The target is a minimum direct gap of 7.928 eV for BeO (P4_2/mnm), with a tolerance of 0.010 eV. The setting to be varied is the thickness of a film with (101) faces. All runs use HISS in the unnamed plane-wave code. The crystal structures had been relaxed beforehand with HSE06. The choice of setting is limited. A run can be made at 4.6, 7, 9.3 and 11.6 Å only.

We begin at 4.6 Å. The result is 7.785 eV. The value from the first run is too low. That run used the outermost setting, so nothing lies further in that direction. We therefore turn to 9.3 Å, and obtain 8.002 eV. The target lies between the results at 4.6 Å and 9.3 Å. The next run is therefore at 7 Å, between the two. It gives 7.930 eV. That value falls within the tolerance, and the search stops here.

For reference, the runs are listed below in the order in which they were made.

```
thickness (Å),minimum direct gap (eV)
4.6,7.785
9.3,8.002
7,7.930
```